Rh2O3 (R-3c): adjusting the biaxial strain in the (10-10) plane to match a given in-plane stress

The task: find the biaxial strain in the (10-10) plane at which Rh2O3 (R-3c) has an in-plane stress of 2.27 GPa, give or take 0.40 GPa. Each trial is a MACE-MPA-0+D3(BJ) calculation run in MACE. Only the settings -1.5, -0.75, +0.75 and +1.5 % are open to us, so we work with these.

At +1.5 %, the first calculation gives 4.25 GPa. So far the result is too high. Here it helps that more stretching needs more tensile stress. Following that, we move to -0.75 %, which gives -2.24 GPa.

From the last two results, a straight line suggests about +0.81 %. So we try +0.75 %, the nearest available setting. The result is 2.18 GPa. That meets the target: at +0.75 %, the value is 2.18 GPa, which is close enough to 2.27 GPa. The search took three runs.